## Which of the crystals that contain zirconium has the required volume per atom

The aim is to find, among 10 crystals that contain zirconium, one with a volume per atom of 14.311 Å³ to within 0.300 Å³. Each candidate was calculated in turn with PBEsol in VASP 6.6.1.

The table lists the known mean atomic mass of every candidate.

| candidate | mean atomic mass (u) |
|---|---|
| ZrGe3O8 (I-42m) | 36.4 |
| Li2ZrMoO6 (R3) | 29.7 |
| ZrTiN2 (P2/m) | 41.8 |
| Zr3NbN4 (Pm-3m) | 52.8 |
| Zr4Al2CO (P-3m1) | 55.9 |
| ZrTiSe2S2 (Cmmm) | 60.2 |
| ZrHf3Si2Ge2 (Pm) | 103.5 |
| Zr2HfO6 (P-3m1) | 50.8 |
| Ba4Zr2HfTiO12 (I4mm) | 57.5 |
| BaSr2Zr3O9 (P4/mmm) | 48.7 |

Among earlier results for crystals that contain zirconium, those with a higher mean atomic mass mostly have a larger volume per atom, which guides the choice here. Starting with Li2ZrMoO6, we obtain 10.662 Å³. The value is too low, so the next candidate, BaSr2Zr3O9, has a higher mean atomic mass (48.7 u). It yields 14.292 Å³. So this is the one, and the search is complete after two runs.